Which of 9 crystals of four elements has a formation energy of −0.89 eV/atom, within 0.10 eV/atom? The formation energy is calculated with PBEsol in VASP 6.6.1, one candidate at a time. Each candidate comes with a known mean atomic mass:

| candidate | structure | mean atomic mass (u) |
|---|---|---|
| VHgPb3P4 | P-43m | 110.78 |
| BeAg2GeS4 | I-42m | 53.20 |
| MgZnSn4O10 | Amm2 | 45.28 |
| MnPb2TeSe2 | P3m1 | 125.81 |
| YTiTa2O8 | C2 | 52.22 |
| LaAl2SbO6 | R32 | 41.06 |
| BaCrTeS | Pmm2 | 87.25 |
| InBSbN | Pmm2 | 65.35 |
| LaSc2Ga3N6 | P3m1 | 43.50 |

Past calculations on crystals of four elements point to a trend. A higher mean atomic mass mostly comes with a higher formation energy. This guides the choice of candidates.

First up is MnPb2TeSe2, with a result of −0.34 eV/atom. The result is too high. The next pick is VHgPb3P4, with a lower mean atomic mass of 110.78 u. It returns 0.22 eV/atom. With VHgPb3P4, the value went the wrong way. The mean atomic mass clearly does not tell the whole story. We continue. With the result above the target, the next choice is BaCrTeS, which has a lower mean atomic mass of 87.25 u. Its result is −0.98 eV/atom. That result is close enough to the target of −0.89 eV/atom. The search ends with this crystal.